At what pressure does the density of Hf (hcp) reach 14.12 g/cm³, to within 0.03 g/cm³? We answer this with calculations using PBEsol in VASP. It should be borne in mind that the computations are limited to 0, 1.5, 3 and 4.5 GPa.

A first calculation at 0 GPa yields 13.76 g/cm³.

As the current value is too low and pressure raises the density, the search moves to 3 GPa. This gives 14.11 g/cm³.

This lies within the tolerance, so we are finished after two runs.